We want the lattice parameter a of Sr3BiAs (Pm-3m) at 5.812 Å, within 0.010 Å. Calculations with PBE in CP2K tell us which pressure achieves this. We treat the settings as a discrete list: 0, 1.5, 3 and 4.5 GPa. A run at any value outside this list is not possible.

At 0 GPa, our first run yields 5.907 Å. The value so far is too high. Since pressure usually shortens the lattice parameters, we move to 1.5 GPa, which gives 5.813 Å. The result matches 5.812 Å within the tolerance, which ends the search.